### Finding the pressure that gives MgZn3O4 (Pmm2) the wanted minimum direct gap

The question here is what pressure brings the minimum direct gap of MgZn3O4 (Pmm2) to 1.31 eV, to within 0.02 eV. Calculations with PBEsol in VASP 6.6.1 answer it. The runs are limited to the following settings: 0, 5, 10 and 20 GPa.

Starting at 0 GPa gives 1.14 eV. First run: an extreme setting, and the value is too low. There is nothing further out in that direction, so the search moves the other way. 5 GPa gives 1.20 eV. Drawing a straight line through the last two results puts the target near 14.2 GPa. I ran the nearest setting, 10 GPa, and got 1.26 eV. That moved toward the target but fell short. The next run, at 20 GPa, gives 1.37 eV. The target of 1.31 eV lies between the results for 10 GPa and 20 GPa, which are neighbouring settings, but neither result is within the tolerance. The closest is 10 GPa, with 1.26 eV. A straight line between the two results reaches the target at about 14.5 GPa.